Question: which of 12 crystals of space group P2/m reaches a band gap of 2.340 eV, to within 0.200 eV? Candidates are run one after another with HSE06@PBE in GPAW. The crystal structures were relaxed with r2SCAN before these calculations. The table below gives the known mean atomic mass of each candidate.

\begin{tabular}{lr}
\hline
candidate & mean atomic mass (u) \\
\hline
Mg3CdF8 & 28.11 \\
HfCd4SiO8 & 56.01 \\
GaCdS2Cl & 56.34 \\
Zr3SiO8 & 35.81 \\
Mg6ZnCdO8 & 28.23 \\
HfGe3O8 & 43.70 \\
Hf3SnO8 & 65.18 \\
Mg5ZnO6 & 23.57 \\
InCdS2Cl & 65.36 \\
Si3SnO8 & 27.58 \\
Ca5ZnO6 & 30.15 \\
CaBrCl & 51.81 \\
\hline
\end{tabular}

Earlier results for crystals of space group P2/m show that those with a higher mean atomic mass mostly have a smaller band gap. This helps decide which candidate to try next.

We start with Mg3CdF8, which gives 6.953 eV. Too high. We move to a higher mean atomic mass and try Hf3SnO8 (65.18 u), which gives 4.986 eV. That is too high, so next comes a crystal with a higher mean atomic mass: InCdS2Cl, at 65.36 u. It gives 1.486 eV. No match this time. For the target (2.340 eV), the results and the selection rule point to a mean atomic mass somewhere between 65.18 u and 65.36 u, and none of the candidates left to try lies there. Closest so far: InCdS2Cl, with 1.486 eV.